## Selection of a crystal from crystals of the Cu3Au type for a set elastic constant C44

The question addressed was which of 8 crystals of the Cu3Au type would have an elastic constant C44 of 53.6 GPa with a tolerance of 4.0 GPa. Calculations with LDA in SIESTA were performed on one candidate at a time. The following table records the mean nearest-neighbour distance of the candidates, taken from calculations made earlier.

```
candidate	mean nearest-neighbour distance (Å)
VFe3	2.45
MgAu3	2.87
Fe3Sn	2.62
Mg3Sn	3.12
Ni3Sn	2.58
NiPd3	2.66
GaAu3	2.86
Mg3P	2.96
```

Earlier results for crystals of the Cu3Au type showed that those with a larger mean nearest-neighbour distance mostly had a lower elastic constant C44, and this guided the choice of candidates. The search began with VFe3, which gave an elastic constant C44 of 201.6 GPa. The value lay above the target, so the search moved to a larger mean nearest-neighbour distance. For MgAu3, with 2.87 Å, the calculation gave 51.3 GPa. The crystal was therefore the one sought, and the search concluded.